Minimum optical phonon frequency across crystals of the CdI2 type: a screening study

The question is which of 16 crystals of the CdI2 type has a minimum optical phonon frequency of 107.35 cm⁻¹, within 5.00 cm⁻¹. The minimum optical phonon frequency is calculated for one candidate at a time with PET-OMAD-S in UPET.

The following table gives the mean atomic mass of each candidate, which is already known.

```
candidate  mean atomic mass (u)
Ag2Au                     137.6
NbMo2                      94.9
SnTe2                     124.6
Al2Mo                      50.0
NaGe2                      56.1
Ag2F                       78.2
PtTe2                     150.1
LiAu2                     133.6
SrSi2                      47.9
Sc2C                       34.0
Ag2O                       77.2
CaGe2                      61.8
NbRe2                     155.1
LiCu2                      44.7
LiAg2                      74.2
Cu2Au                     108.0
```

The choice draws on earlier results for crystals of the CdI2 type: those with a higher mean atomic mass mostly show a lower minimum optical phonon frequency. First in line is CaGe2, whose minimum optical phonon frequency is 155.15 cm⁻¹. The value lies above the target, so the search turns to a higher mean atomic mass and takes NbMo2, at 94.9 u. This gives 189.56 cm⁻¹. The result for NbMo2 moved away from the target, against the rule of thumb, so the mean atomic mass is not all that counts. The search continues. With the result too high, PtTe2 is chosen for its higher mean atomic mass of 150.1 u. It yields 105.30 cm⁻¹. With this result, the crystal sought has been found.